## Selecting among sulfur-doped crystals by substitution energy

A substitution energy of 2.39 eV, to within 0.20 eV, is sought among 14 sulfur-doped crystals. Each candidate in turn is calculated with r2SCAN in VASP 6.6.1. For each candidate, the change in volume per atom is already known from previous calculations and is tabulated below.

```
candidate  crystal structure                     defect  change in volume (%)
Al2GaN3                 C222  S-doped, cell of 24 atoms                  5.50
GaIn2Te3               P-3m1  S-doped, cell of 24 atoms                 -2.40
YCuO2                   R-3m  S-doped, cell of 52 atoms                  1.62
ScInN2                  P2/m  S-doped, cell of 24 atoms                  5.08
NiWP                   P-62m  S-doped, cell of 27 atoms                  0.04
In2TeSe                 R-3m  S-doped, cell of 28 atoms                 -0.72
SiC                   P6_3mc  S-doped, cell of 32 atoms                  3.57
ZrHfTiN3                Imm2  S-doped, cell of 30 atoms                  3.45
Hf3CN2                  P2/m  S-doped, cell of 24 atoms                  3.79
PbSe2                 I4/mcm  S-doped, cell of 24 atoms                 -0.79
Ti8CN3                 P-4m2  S-doped, cell of 24 atoms                  4.46
Sr3P4                   Fdd2  S-doped, cell of 28 atoms                  0.57
Al2PN                   R-3m  S-doped, cell of 28 atoms                  0.50
Zr2AlC              P6_3/mmc  S-doped, cell of 32 atoms                  1.43
```

Previous work on sulfur-doped crystals shows that a larger change in volume per atom usually goes with a higher substitution energy. Within sulfur-doped crystals, this serves as a guide when choosing which candidate to calculate.

The first calculation, for S-doped PbSe2, yields 0.06 eV. That falls short, so the next candidate is S-doped ZrHfTiN3, with a larger change in volume per atom of 3.45 %. The calculation gives 2.32 eV. This is the crystal sought, as its value is close enough to 2.39 eV.